To identify which of 8 crystals of space group I4/mmm that contain oxygen reaches a shear modulus of 28.5 GPa, within 2.0 GPa, the candidates are calculated in turn with MACE-MPA-0 in MACE.

Values of the formation energy, obtained in earlier calculations, are given for each candidate in the following table.

| candidate | formation energy (eV/atom) |
|---|---|
| Rb2Li2Br2O | -1.5670 |
| HfTa2O6 | -2.9050 |
| Sc2TeO2 | -2.8585 |
| Ba4Zr2SnPbO12 | -2.7310 |
| Sr5Se4O | -2.1165 |
| Sr8Sb4H2O | -1.2348 |
| Li2PbSb2O7 | -1.6585 |
| CsRb5Br2O2 | -1.3684 |

For crystals of space group I4/mmm that contain oxygen, a higher formation energy has mostly been found together with a lower shear modulus. The next candidate is chosen on this basis.

The search starts with Rb2Li2Br2O, giving 8.8 GPa. The value lies below the target. The next candidate, Sr5Se4O, has a lower formation energy (-2.1165 eV/atom) and yields 29.7 GPa. The crystal sought is thus found after two runs.